**ZnSe (zinc blende): volume per atom against share of Se replaced by Te**

Problem: find the share of Se replaced by Te at which the volume per atom of ZnSe (zinc blende) reaches 23.71 Å³ within 0.30 Å³. The volume per atom is calculated with PBE+U in the unnamed plane-wave code. Calculations are available only at the following settings: 0, 25, 50, 75 and 100 %.

Starting at 75 %, the result is 28.20 Å³. Too high. With one point the direction is undetermined, so the next run is at 100 %: 29.74 Å³.

Assuming a straight line through the last two results, the target lies near 2 %. The run is made at the closest available setting, 0 %, and gives 23.76 Å³. The result lies within the tolerance, so the search ends here.